**Tuning the mean nearest-neighbour distance of Si2GeSn3N8 (Pm): a search over biaxial strain in the (001) plane**

The aim is to find the biaxial strain in the (001) plane at which the mean nearest-neighbour distance of Si2GeSn3N8 (Pm) reaches 1.8295 Å, to within 0.0007 Å. This is determined from calculations with PBEsol in VASP. Results can only be obtained for -1.5, 0, +1.5 and +3 %.

The first run, at 0 %, gives 1.8338 Å.

At this stage the result is too high. It is known that stretching a crystal usually moves its atoms apart, so the search moved to −1.5 %, which gave 1.8297 Å.

As this is within the tolerance around the target, the search ends.